I search 12 crystals that contain iron for a mean nearest-neighbour distance of 2.05 Å, within 0.02 Å. Each candidate gets its own r2SCAN calculation in the unnamed code. Here is the known mean atomic mass of every candidate.

| candidate | structure | mean atomic mass (u) |
|---|---|---|
| FeAs | zinc blende | 65.4 |
| KTi2FeO6 | P4/mmm | 28.7 |
| BaSrFe6O8 | Immm | 43.0 |
| Ta4Fe2IrOs | R-3m | 152.2 |
| LaScFeBiO6 | R3 | 54.5 |
| FeCoSi4 | Fd-3m | 37.9 |
| V4Fe4Bi3As | P-43m | 94.1 |
| Fe4C3O | R-3m | 34.4 |
| GaFeO3 | R32 | 34.7 |
| FeCu3S4 | P-43m | 46.8 |
| Fe7Ni | Fm-3m | 56.2 |
| Mn2Fe4CoPt | P4/mmm | 73.4 |

For crystals that contain iron, earlier results show the mean atomic mass and the mean nearest-neighbour distance mostly rising together. I use this to pick the next candidate. First comes Fe7Ni. Its mean nearest-neighbour distance is 2.56 Å. Too high, so I move to a lower mean atomic mass. KTi2FeO6 has 28.7 u and comes out at 2.05 Å. It falls within the tolerance, so this crystal is the one, found after two runs.